Setting the mean nearest-neighbour distance of CdS (zinc blende) by adjusting the biaxial strain in the (001) plane

Using UPET at the PET-OMAD-S level, I search for the biaxial strain in the (001) plane that brings the mean nearest-neighbour distance of CdS (zinc blende) to 2.529 Å, with a tolerance of 0.001 Å. The settings available to me were -1.2, 0, +1.2 and +2.4 %, and I have no results in between.

I begin at 0 %, where I find 2.524 Å. At this point my result was too low. It is known that stretching a crystal usually moves its atoms apart, so the next setting I chose was +2.4 %, and it yielded 2.534 Å. The last two runs, joined by a straight line, put the target at roughly +1.2 %. At +1.2 %, the nearest available setting, I find 2.529 Å. This matches the target of 2.529 Å within the tolerance, so I stopped the search after three runs.